To find the strain along [010] under uniaxial stress at which Ti2Ta3C5 (C2/m) has a transverse strain of 0.29 % (within 0.03 %), I ran a series of MACE-MPA-0 calculations in MACE. Calculations can only be run at the following settings: -1.5, -0.75, +0.75 and +1.5 %.

At +0.75 %, the calculation gives -0.13 %. At this point the result is too low. It is known that a crystal that is stretched in one direction usually shrinks across it, so the search moves to -0.75 %. This gives 0.14 %. Linearly, the target would be reached at about -1.58 %. The nearest setting available is -1.5 %, and it yields 0.28 %. That is close enough to the target of 0.29 %, and the search concludes after three runs.